We look among 13 crystals that contain gold for one with a maximum zone-centre phonon frequency without LO shift of 255.61 cm⁻¹, within 20.00 cm⁻¹. The maximum zone-centre phonon frequency without LO shift is calculated for one candidate at a time, with PET-OMAD-S in UPET 0.3.1. For each candidate, the mean nearest-neighbour distance is known from earlier calculations. The values are as follows.

```json
[
  {"candidate": "GaAuPdSb", "structure": "P3m1", "mean nearest-neighbour distance (Å)": 2.66},
  {"candidate": "Cs3AuSe", "structure": "P6_3/mmc", "mean nearest-neighbour distance (Å)": 3.48},
  {"candidate": "GaAuBrN", "structure": "R3m", "mean nearest-neighbour distance (Å)": 2.34},
  {"candidate": "Au2SnBi", "structure": "P-6m2", "mean nearest-neighbour distance (Å)": 2.83},
  {"candidate": "LuInAu2", "structure": "Heusler", "mean nearest-neighbour distance (Å)": 2.95},
  {"candidate": "In2Au2Te3S", "structure": "C2", "mean nearest-neighbour distance (Å)": 2.55},
  {"candidate": "GaAuO2", "structure": "P6_3/mmc", "mean nearest-neighbour distance (Å)": 2.02},
  {"candidate": "TiInAu", "structure": "half-Heusler", "mean nearest-neighbour distance (Å)": 2.71},
  {"candidate": "AuSn8Sb", "structure": "C222", "mean nearest-neighbour distance (Å)": 2.90},
  {"candidate": "ScAu", "structure": "CsCl type", "mean nearest-neighbour distance (Å)": 2.90},
  {"candidate": "NbAu3Se4", "structure": "P-43m", "mean nearest-neighbour distance (Å)": 2.52},
  {"candidate": "AuPdSiSb", "structure": "P3m1", "mean nearest-neighbour distance (Å)": 2.61},
  {"candidate": "K2AuBi", "structure": "Cmcm", "mean nearest-neighbour distance (Å)": 3.12}
]
```

This trend holds for crystals that contain gold in earlier results: a larger mean nearest-neighbour distance mostly means a lower maximum zone-centre phonon frequency without LO shift. It guides the next choice.

We start with LuInAu2. It gives 112.45 cm⁻¹. Below the target, the search moves to a smaller mean nearest-neighbour distance and takes GaAuPdSb (2.66 Å). This gives 198.69 cm⁻¹. Linear estimate: a mean nearest-neighbour distance of about 2.47 Å. Nearest remaining candidate: NbAu3Se4, at 2.52 Å. Result: 267.19 cm⁻¹. The tolerance is met. The search is complete after three runs.